For Si2GeSn (P3m1), which biaxial strain in the (0001) plane gives a volume per atom of 23.450 Å³, within 0.100 Å³? We answer this with calculations in UPET 0.3.1, using PET-OMAD-S. The choice of settings is limited to -3, -1.5, 0, +1.5 and +3 %, and no further values can be calculated.

Starting at −3 %, we obtain 22.910 Å³. The value so far is too low. Since stretching a crystal usually gives it more volume, the next setting to try is 0 %, which gives 23.993 Å³.

A straight line through the last two runs reaches the target at about −1.5 %. The nearest available setting is −1.5 %, which gives 23.453 Å³. Since this is close enough to 23.450 Å³, the search ends at this point.